This report follows a search among 11 crystals that contain gadolinium. The target is an elastic constant C13 of 48.49 GPa within 3.00 GPa, and we calculate each candidate with MACE-MPA-0 in MACE. Earlier calculations give the formation energy for each candidate, as the table lists.

```
candidate  structure  formation energy (eV/atom)
GdLuO3         P-3m1                     -3.6673
Gd2AlGaO6         R3                     -3.0016
GdTlTeSe         R3m                     -1.2482
GdGaGe         P-6m2                     -0.6417
KGdTe2          R-3m                     -1.4478
GdZnTl      P6_3/mmc                     -0.3363
LaGdO3          P3m1                     -3.5817
GdYO2            R3m                     -2.8471
SmGd       NiAs type                     -0.0065
GdAl3Ni         I4mm                     -0.5714
NaGdGa6       P4/mmm                     -0.2629
```

For crystals that contain gadolinium, earlier results show that the elastic constant C13 mostly falls as the formation energy rises, with a higher formation energy giving a lower elastic constant C13. This steers the search. First we calculate NaGdGa6 and obtain 31.17 GPa. The result is too low, so we move to a crystal with a lower formation energy: GdTlTeSe, with -1.2482 eV/atom. It gives 19.61 GPa. For GdTlTeSe, the value moves the wrong way despite its formation energy. So formation energy is not the only factor, and the search continues. To bring the value up, we take Gd2AlGaO6, a crystal with a lower formation energy of -3.0016 eV/atom. The result is 94.16 GPa. The last value lies above the target, so the next candidate needs a higher formation energy. We choose KGdTe2 (-1.4478 eV/atom), which gives 17.56 GPa. We are below the target and move to a lower formation energy: GdYO2, at -2.8471 eV/atom, yields 50.15 GPa. With this result the crystal matches 48.49 GPa, and the search stops after five runs.